**Screening crystals of space group P3m1 that contain phosphorus for a given longitudinal speed of sound**

One candidate at a time, PET-MAD-S 1.6 calculations in UPET 0.3.1 give the longitudinal speed of sound of 12 crystals of space group P3m1 that contain phosphorus, until one reaches 5.169 km/s within 0.090 km/s. The candidates and their known mean atomic masses are as follows.

| candidate | mean atomic mass (u) |
|---|---|
| InBSbP | 69.59 |
| InBAsP | 57.88 |
| Al3P2N | 26.15 |
| AlInP2 | 50.94 |
| Al2InSbP2 | 58.75 |
| GaIn2As2P | 80.03 |
| Al2InPN2 | 37.96 |
| Al4In2PN5 | 36.55 |
| AlIn2AsP2 | 65.58 |
| Ga3As2P | 65.00 |
| AlGaIn4P6 | 61.82 |
| Ga2InAsP2 | 65.19 |

Among crystals of space group P3m1 that contain phosphorus, a higher mean atomic mass has mostly gone with a lower longitudinal speed of sound in earlier results, and the search uses this. Starting with Al2InPN2, we obtain a longitudinal speed of sound of 7.005 km/s. Since the value exceeds the target, Ga3As2P follows, with a higher mean atomic mass of 65.00 u. It yields 5.036 km/s. The last two results, joined by a straight line, reach the target at a mean atomic mass of about 63.17 u. Next comes AlGaIn4P6, the closest left at 61.82 u, which gives 5.197 km/s. The search ends with AlGaIn4P6: its value of 5.197 km/s meets the target.